Crystals of four elements selected by their effective electron mass

Among 13 crystals of four elements, we search for one whose effective electron mass equals 0.24 mₑ to within 0.02 mₑ. Each candidate is calculated in turn with LDA in SIESTA. As a starting point, the following table gives the band gap of each candidate, taken from earlier calculations.

| candidate | band gap (eV) |
|---|---|
| AlCuW2O8 (P2) | 0.837 |
| Mg2ZnCdO4 (R-3m) | 2.014 |
| MgCd2Se2S (P2_1) | 1.486 |
| GaAgSeS (Cc) | 0.682 |
| KMgBO3 (P6_3/mmc) | 4.226 |
| BaCaLi2H6 (Fm-3m) | 1.538 |
| Ba2BiSbO6 (R-3) | 1.720 |
| BeCd2HgSe4 (Pmm2) | 0.461 |
| ZrTi2Pb3O9 (Cmmm) | 1.993 |
| MgZnSnO4 (Imma) | 0.959 |
| Rb2TeBr3Cl3 (Fmm2) | 1.593 |
| Li3Ag3BrCl5 (P3m1) | 1.524 |
| ScAlGa2O6 (Cm) | 3.424 |

For crystals of four elements, earlier results indicate that the effective electron mass is mostly larger where the band gap is larger. This relation helps in choosing which candidate to try.

A first calculation on BaCaLi2H6 yields 0.41 mₑ. As the value is too high, the next candidate should have a smaller band gap. For MgZnSnO4, with 0.959 eV, the calculation gives 0.23 mₑ. This crystal is therefore the one being looked for, and the search stops.